To find the biaxial strain in the (001) plane that brings the minimum direct gap of K4Li2AsP (Amm2) to 0.914 eV (tolerance 0.010 eV), we ran a series of optB88-vdW calculations in SIESTA. Within this study, runs can be made at -3, -1.5, 0, +1.5 and +3 % and at no other setting.

Starting from 0 %, we obtain 1.041 eV. Being too high, the result alone does not indicate the way to go, so we tried +3 % next and obtained 0.913 eV. Since this result is within the tolerance, no further runs were needed. In total, the search took two runs. The interpolated setting for exactly 0.914 eV is about +2.98 %.